Among 8 crystals of the CsCl type that contain palladium, I looked for one with an elastic constant C11 of 157 GPa (within 4 GPa), calculating candidates one by one with PBEsol in Quantum ESPRESSO 7.5.

The table below gives the volume per atom of the candidates, taken from earlier calculations.

```
candidate	volume per atom (Å³)
FePd	13.54
CuPd	12.98
AlPd	14.10
LiPd	12.70
GaPd	14.37
InPd	17.07
BePd	10.97
CaPd	20.78
```

Among crystals of the CsCl type that contain palladium, a larger volume per atom has generally gone together with a lower elastic constant C11 in earlier results. The selection here is guided accordingly.

The first candidate is CuPd, with a calculated elastic constant C11 of 214 GPa. Since the result is above the target, I chose a crystal with a larger volume per atom, namely GaPd (14.37 Å³), which gave 182 GPa. The value is too high. Moving to a larger volume per atom, the next candidate was InPd, with 17.07 Å³, and it gave 159 GPa. With this result, the crystal sought has been found, after three runs.